Target: a Debye temperature of 316.0 K (tolerance 80.0 K) for Ge (diamond), adjusted through the share of Ge replaced by C. Method: PBEsol, VASP. The computed settings are restricted to 0, 37.5, 50, 87.5 and 100 %.

The first run, at 50 %, gives 730.1 K. The result lies above the target. A second run at 37.5 %, needed to establish the direction, gives 559.1 K. The target has not yet been reached in this direction. A run further on, at 0 %, gives 349.5 K. This meets the target within the tolerance, so the search terminates.